For Zr (hcp), the aim is a pressure of -2.8 GPa, within 0.2 GPa, and the quantity to be varied is the biaxial strain in the plane normal to [001]. The calculations were carried out at the LDA level in the unnamed plane-wave code. Calculations are, however, available only at -3, -2.5, -2, -1.5, -1, -0.5, +0.5, +1.5, +2, +2.5 and +3 %, so the answer must be drawn from these settings alone.

Starting at -1 %, one obtains 0.9 GPa.

Because stretching a crystal lowers the pressure in it, a value that is too high indicates which side of the range to explore. The next run, at -0.5 %, yields 0.5 GPa.

Drawing a straight line through the two most recent results, one expects the target at roughly +3.62 %. At +3 %, the nearest available setting, the value is -2.9 GPa.

The result lies within the tolerance, so no further runs are needed.